For W2Se3O3 (Cmm2), we search for the pressure that brings the lattice parameter c to 5.365 Å, allowing a deviation of 0.040 Å. All runs use PBE+D3(BJ) in the unnamed code. Only the following settings are available for runs: 0, 0.5, 1 and 2 GPa.

The first run, at 0 GPa, gives 6.074 Å. Here pressure usually shortens the lattice parameters. With the value so far too high, that places the next run at 1 GPa, and the result there is 5.582 Å. Still short of the target, we go on in the same direction to 2 GPa, which yields 5.351 Å. We have reached the target of 5.365 Å within the tolerance, which ends the search. Interpolated between the runs, the value would equal 5.365 Å at roughly 1.939 GPa.